At what biaxial strain in the (010) plane does Si3SnO8 (Immm) reach a density of 5.46 g/cm³, to within 0.02 g/cm³? Calculations with r2SCAN+D3(BJ)-ATM in the unnamed code can settle this. For this one, runs can be done at -3, -1.5, 0, +1.5 and +3 % and nowhere in between.

Starting at 0 %, the run gives 5.20 g/cm³.

At this point the result is too low. The physics helps here: stretching a crystal usually lowers its density. So -3 % is the sensible next step, and it returns 5.45 g/cm³.

That is within the tolerance, so the search stops here.